The task is to find the biaxial strain in the (110) plane at which the mean nearest-neighbour distance of SrCaRu2O6 (I-42m) reaches 2.077 Å, within 0.002 Å. Calculations with SevenNet-l3i5 in SevenNet answer this. Calculations are available only at -2, -1, 0, +1 and +2 %.

Run 1 is at +2 % and gives 2.108 Å.

A result that is too high calls for a change of setting. The change is chosen because stretching a crystal usually moves its atoms apart. +1 % is taken next. It yields 2.106 Å.

The last step went the right way but not far enough. The next run is at 0 %, further on. It gives 2.104 Å.

The value moved toward the target but did not reach it. A run further on, at −1 %, gives 2.090 Å.

The last two runs define a straight line. It meets the target at about −1.9 %. The next run is at −2 %, the nearest available setting, and gives 2.077 Å.

The tolerance is met. The search took five runs in total.